The task is to find, among 13 crystals that contain zinc, one whose minimum direct gap is 5.209 eV within 0.200 eV. Calculations use HSE06@PBE in GPAW, one crystal at a time. Structural relaxation used a different method, PBE.

The candidates and their known mean atomic masses:

| candidate | structure | mean atomic mass (u) |
|---|---|---|
| Zn2Al3GaO8 | Cm | 29.24 |
| ZnTeO4 | P2/c | 42.83 |
| Mg2ZnTe2S | P3m1 | 66.88 |
| MgZnCd2O4 | P3m1 | 47.31 |
| MgZn5Se3S3 | P3m1 | 57.02 |
| ZnAl4CdO8 | F-43m | 29.55 |
| Zn3HgSe4 | P3m1 | 89.08 |
| Mg5ZnO6 | Cmmm | 23.57 |
| MgZn3S4 | Cm | 43.59 |
| Zn3Cd3TeSe3S2 | P31m | 80.17 |
| Zn2GeP2Br2 | C2 | 60.74 |
| ZnSiO3 | R-3 | 28.29 |
| ZnO | P4_2/mnm | 40.69 |

Earlier results show a pattern for crystals that contain zinc. Those with a higher mean atomic mass mostly have a smaller minimum direct gap, which guides the next pick.

The first candidate is ZnAl4CdO8. Its minimum direct gap comes out at 4.747 eV. To bring the value up, Mg5ZnO6 follows, whose mean atomic mass of 23.57 u is lower. Result: 5.307 eV. With this result the search is complete: this crystal meets 5.209 eV.